Among 11 crystals that contain gallium, I looked for one with a band gap of 0.697 eV to within 0.040 eV, running LDA in VASP 6.6.1 on one candidate after the other. All geometries come from an earlier relaxation with r2SCAN. The following list gives the mean atomic mass of each candidate, known in advance.

| candidate | mean atomic mass (u) |
|---|---|
| GaIn3As4 (P3m1) | 89.23 |
| GaIn2Sb3 (Imm2) | 110.77 |
| GaIn3Sb2AsP (Pm) | 95.45 |
| GaN (wurtzite) | 41.87 |
| GaIn3P4 (P3m1) | 67.26 |
| Al3GaSb2AsP (Pm) | 62.51 |
| Ga5Sb3As2 (Imm2) | 86.37 |
| Al3Ga2InP6 (P3m1) | 43.42 |
| Al2GaInSbP3 (P1) | 56.65 |
| AlGa3Sb3As (Amm2) | 84.54 |
| ZnGa2SnN4 (I-42m) | 47.45 |

The choice follows a trend seen in earlier results for crystals that contain gallium: those with a higher mean atomic mass mostly have a smaller band gap. For GaIn3As4, the first candidate, the result is 0.000 eV. The last result lies below the target. Going to a lower mean atomic mass, the choice is Al3GaSb2AsP with 62.51 u, giving 0.695 eV. The value is acceptably close to 0.697 eV, which makes this crystal the answer.